Choosing the biaxial strain in the (10-10) plane that gives RbLaS2 (R-3m) a wanted maximum zone-centre phonon frequency without LO shift

The question is at which biaxial strain in the (10-10) plane the maximum zone-centre phonon frequency without LO shift of RbLaS2 (R-3m) reaches 240.73 cm⁻¹, within 0.60 cm⁻¹. Calculations with PBEsol in the unnamed plane-wave code answer it. Calculations are available only at -2.4, -1.2, 0, +1.2 and +2.4 %.

At 0 %, the first run gives 237.90 cm⁻¹.

This value is too low. One run does not show which way to go. A second run is therefore made at -1.2 %. It gives 240.82 cm⁻¹.

This is within the tolerance of the target. The search stops here.